## Screening crystals of space group Imm2 for a chosen minimum optical phonon frequency

The target is a minimum optical phonon frequency of 188.1 cm⁻¹, within 6.0 cm⁻¹. The candidates are 12 crystals of space group Imm2. Each is calculated in turn with PBE in VASP. Earlier calculations give the bulk modulus of each candidate. The table lists these values.

\begin{tabular}{lr}
\hline
candidate & bulk modulus (GPa) \\
\hline
TaNbN2 & 324.6 \\
Zn5Te2SeS2 & 55.2 \\
Cd4HgTe5 & 34.4 \\
AlGa4SbAs4 & 58.0 \\
In5SbAs2P2 & 49.0 \\
Nb2CS & 223.0 \\
TiMoP2 & 177.8 \\
YScInN3 & 166.8 \\
MgZn4Te4Se & 43.2 \\
GaIn2Sb2P & 44.4 \\
Ga4InAs5 & 57.7 \\
Zn5TeSe3S & 55.7 \\
\hline
\end{tabular}

We limit the rule to crystals of space group Imm2. For these, earlier results show that a higher bulk modulus mostly means a higher minimum optical phonon frequency. The next candidate is chosen accordingly.

1. The first candidate is Cd4HgTe5. Its minimum optical phonon frequency comes out as 21.9 cm⁻¹.
2. Too low. The next candidate needs a higher bulk modulus. We take TaNbN2, at 324.6 GPa. The result is 189.0 cm⁻¹.

The result meets 188.1 cm⁻¹. So this crystal is the answer.